### Finding the pressure that gives Si7Ge (Amm2) the wanted lattice parameter c

The question is at which pressure the lattice parameter c of Si7Ge (Amm2) comes to 10.80 Å, within 0.01 Å. It is settled by Tersoff calculations run in LAMMPS. The settings open to us are limited to 0, 1.5, 3, 4.5 and 6 GPa.

At 0 GPa the result is 10.91 Å.

Next run: 3 GPa, chosen because the value is too high and pressure usually shortens the lattice parameters. It gives 10.80 Å.

Target reached within the tolerance after two runs, so no further runs are needed.